# Finding the biaxial strain in the (001) plane for a target mean nearest-neighbour distance in ZrTi2PtSi4 (Pm)

We look for the biaxial strain in the (001) plane at which ZrTi2PtSi4 (Pm) has a mean nearest-neighbour distance of 2.4676 Å. A deviation of up to 0.0020 Å is accepted. The calculations use r2SCAN in VASP. The available settings are limited to -0.8, 0, +0.8 and +1.6 %.

We begin with a run at +0.8 %. This gives 2.4774 Å.

At this point the value is too high. The relevant fact is that stretching a crystal usually moves its atoms apart. This points to -0.8 % as the next setting. The run gives 2.4559 Å.

A straight line through the last two runs reaches the target at about +0.07 %. The nearest available setting is 0 %. It gives 2.4664 Å.

This value is close enough to 2.4676 Å. The search ends after three runs.